Finding the biaxial strain in the (11-20) plane that gives Fe2Ni (CdI2 type) a wanted net spin moment per atom

At what biaxial strain in the (11-20) plane does Fe2Ni (CdI2 type) have a net spin moment per atom of 1.600 μB, to within 0.010 μB? I find out with calculations in FLEUR, using LDA. Before these calculations I relaxed the crystal structures with a different method, PBEsol. Calculations can be done at -3, -2, -1 and 0 % and at no other settings.

The first run, at 0 %, gives 1.665 μB. I began at an extreme setting, and the value came out too high. That leaves the settings on a single side, and of these I take −2 % next. The result is 1.520 μB.

A linear estimate from the last two runs puts the target near −0.9 %. I run at −1 %, the closest available setting, and get 1.594 μB. This result lies close enough to 1.600 μB, and the search ends after three runs.

All runs mentioned above appear in the following table in the order of their making.

```json
[
  {"strain (%)": 0, "net moment per atom (μB)": 1.665},
  {"strain (%)": -2, "net moment per atom (μB)": 1.520},
  {"strain (%)": -1, "net moment per atom (μB)": 1.594}
]
```